**Picking a crystal by minimum direct gap from among crystals that contain tin**

Among 12 crystals that contain tin, we are looking for one with a minimum direct gap of 1.653 eV, within 0.060 eV. We compute the minimum direct gap for one crystal after another, using LDA in SIESTA. Each candidate's volume per atom is already known from earlier calculations, and the table collects them:

```
candidate   structure  volume per atom (Å³)
GeSnO4         I4_1/a                10.291
CaSnO2           P4mm                16.595
SiGe2SnO8        Cmmm                 9.536
SiSn5C6          P31m                14.767
SnSiO4         I4_1md                 9.916
Mg2SnPb2S5        R3m                21.843
NaSnN          P6_3mc                16.934
GeSnTe2          R-3m                28.357
Sr2HfSnO6        I4/m                13.036
Hf2SnPbO6      P4/mmm                13.518
TiSnN2Cl2        Pmm2                17.212
MgSnO2           P4mm                16.426
```

To choose the next candidate, we lean on earlier results for crystals that contain tin, which show that those with a larger volume per atom mostly have a smaller minimum direct gap.

First up is Sr2HfSnO6, with a minimum direct gap of 4.215 eV. The result exceeds the target. The next choice, GeSnTe2, has a larger volume per atom of 28.357 Å³ and gives 0.195 eV. A straight line through the last two results puts the target at a volume per atom of about 22.800 Å³. Of the crystals left, Mg2SnPb2S5 comes closest with 21.843 Å³, and it gives 0.673 eV. With the value below the target, MgSnO2 is tried next for its smaller volume per atom of 16.426 Å³. The result is 1.759 eV. A straight line through the two latest results crosses the target at a volume per atom of about 16.955 Å³. So we pick NaSnN, with 16.934 Å³, and get 1.368 eV. This is below the target. The next crystal is CaSnO2, whose volume per atom of 16.595 Å³ is smaller. It gives 1.698 eV. That matches the target of 1.653 eV, and we can stop after six runs.